The task is to find the strain along [0001] under uniaxial stress at which Si3C (P3m1) has a mean nearest-neighbour distance of 2.0187 Å, to within 0.0005 Å. Each run uses PBEsol in VASP 6.6.1. Runs can only be done at -2.4, -1.2, 0, +1.2 and +2.4 %. Nothing in between is available.

The first run, at +2.4 %, gives 2.0267 Å. So far the result is too high. It is known that stretching a crystal usually moves its atoms apart. This points to 0 % as the next setting, and it gives 2.0179 Å. Between 0 % and +2.4 % the value crosses the target, so +1.2 % is tried next, giving 2.0202 Å. No available setting meets the tolerance. The neighbours 0 % and +1.2 % bracket 2.0187 Å, and of these 0 % comes closest at 2.0179 Å. Linear interpolation puts the target near +0.4 %.